The target is a density of 5.282 g/cm³ for NiSi2 (fluorite), with a tolerance of 0.020 g/cm³. We vary the pressure and calculate each setting with PBEsol in VASP 6.6.1. For this question the available settings are 0, 4, 8, 12 and 16 GPa. Intermediate values cannot be run.

We start at 0 GPa and obtain 4.874 g/cm³. The result so far is too low, and pressure raises the density. On that basis the search continues with 4 GPa, which returns 4.992 g/cm³.

A straight line through the last two runs reaches the target at about 13.8 GPa. The nearest available setting is 12 GPa, which gives 5.202 g/cm³. A linear estimate from the last two runs puts the target near 15.0 GPa. We run at 16 GPa, the closest setting available, and get 5.295 g/cm³. This meets the target of 5.282 g/cm³ within the tolerance, so no further runs are needed.